## Searching crystals that contain gallium for a given minimum optical phonon frequency

Which of these 10 crystals that contain gallium reaches a minimum optical phonon frequency of 125.94 cm⁻¹, within 4.00 cm⁻¹? Candidates are calculated singly with PET-OMat-S in UPET 0.3.1.

From earlier calculations, the candidates have the following values of bulk modulus.

```json
[
  {"candidate": "Ga5Sb2As2P", "structure": "R3m", "bulk modulus (GPa)": 54},
  {"candidate": "Al4GaAs5", "structure": "R3m", "bulk modulus (GPa)": 65},
  {"candidate": "AlGa2As3", "structure": "Imm2", "bulk modulus (GPa)": 62},
  {"candidate": "GaBAsN", "structure": "R3m", "bulk modulus (GPa)": 129},
  {"candidate": "Al2Ga3InN6", "structure": "P31m", "bulk modulus (GPa)": 166},
  {"candidate": "Ga7Sb4P3", "structure": "Imm2", "bulk modulus (GPa)": 54},
  {"candidate": "YMnGa", "structure": "P4/nmm", "bulk modulus (GPa)": 63},
  {"candidate": "YGa2Ni2C", "structure": "I4/mmm", "bulk modulus (GPa)": 121},
  {"candidate": "Ga3In2Sb5", "structure": "R3m", "bulk modulus (GPa)": 40},
  {"candidate": "Ga5Sb3AsP", "structure": "R3m", "bulk modulus (GPa)": 51}
]
```

Guide: in earlier results for crystals that contain gallium, the minimum optical phonon frequency is mostly higher where the bulk modulus is higher.

1. Calculating Al2Ga3InN6 first yields a minimum optical phonon frequency of 134.33 cm⁻¹.
2. This is too high, so a crystal with a lower bulk modulus comes next: YGa2Ni2C, with a bulk modulus of 121 GPa. It gives 86.56 cm⁻¹.
3. To bring the value up, we choose a higher bulk modulus. GaBAsN has 129 GPa and gives 125.01 cm⁻¹.

This is the one looked for. It agrees with 125.94 cm⁻¹ within the tolerance.